# Picking a crystal with a given maximum gap near the Fermi level from titanium-doped crystals

The question here is which of 11 titanium-doped crystals has a maximum gap near the Fermi level of 1.148 eV, within 0.100 eV. We calculate the maximum gap near the Fermi level for one candidate at a time with r2SCAN in VASP 6.6.1.

For each candidate, the distance to the site's neighbours is already known from earlier calculations:

```
candidate  crystal structure                      defect  mean distance to neighbours (Å)
TaVO5                 P4/nmm  Ti-doped, cell of 28 atoms                            1.806
Sc5AlN6                 C2/m  Ti-doped, cell of 24 atoms                            2.148
Mg2SiSnO6                 R3  Ti-doped, cell of 40 atoms                            1.981
Sr3V2O8                 R-3m  Ti-doped, cell of 26 atoms                            1.803
BiVO4               I4_1/amd  Ti-doped, cell of 36 atoms                            1.820
KFeSe2                  C2/c  Ti-doped, cell of 32 atoms                            2.405
SnSeS                     C2  Ti-doped, cell of 24 atoms                            2.572
LiV2O5                  Pnma  Ti-doped, cell of 32 atoms                            1.730
ScAlN2                    Cm  Ti-doped, cell of 24 atoms                            2.018
Sc5GaN6                P-3m1  Ti-doped, cell of 48 atoms                            2.167
Hf3N4                  I-43d  Ti-doped, cell of 28 atoms                            2.283
```

In earlier results for titanium-doped crystals, the crystals with a smaller maximum gap near the Fermi level were mostly the ones with a larger distance to the site's neighbours, so we use the distance to the site's neighbours to guide the search.

First up is Ti-doped ScAlN2, with a maximum gap near the Fermi level of 2.803 eV. To bring the value down, we choose a crystal with a larger distance to the site's neighbours, namely Ti-doped KFeSe2 (2.405 Å). The result is 0.771 eV. A linear estimate based on the last two results lands at a distance to the site's neighbours of about 2.333 Å. The nearest remaining candidate, Ti-doped Hf3N4 (2.283 Å), gives 1.129 eV. The result falls inside the tolerance, so this crystal is the one we were after.